Finding the strain along [0001] under uniaxial stress at which NbN (NiAs type) reaches a given volume per atom

For NbN (NiAs type), the volume per atom depends on the strain along [0001] under uniaxial stress. The aim is a volume per atom of 10.79 Å³, within 0.01 Å³. We calculate it with PET-MAD-S 1.6 in UPET. Calculations are available only at the following settings: 0, +0.8, +1.6 and +2.4 %.

The search starts at 0 %, which gives 10.72 Å³. The current value is too low. We recall that stretching a crystal usually gives it more volume. This points to +1.6 % as the next setting, and the calculation gives 10.86 Å³. On a linear estimate, the target lies at about +0.80 %. The nearest setting we can use is +0.8 %. There the value is 10.79 Å³. That value falls within the tolerance, and the search stops here.